This search finds the pressure for which Cu2HgSiSe4 (I-4) reaches a density of 6.166 g/cm³, with a tolerance of 0.020 g/cm³. Runs use PET-OMat-S in UPET. Runs are possible only at 0, 1, 2 and 4 GPa.

A first calculation at 1 GPa yields 6.074 g/cm³. Pressure raises the density. As the value is too low, 2 GPa is the next setting to try. It gives 6.168 g/cm³.

This is close enough to 6.166 g/cm³. The search is complete. Exactly 6.166 g/cm³ corresponds to roughly 1.98 GPa, by interpolation between the runs.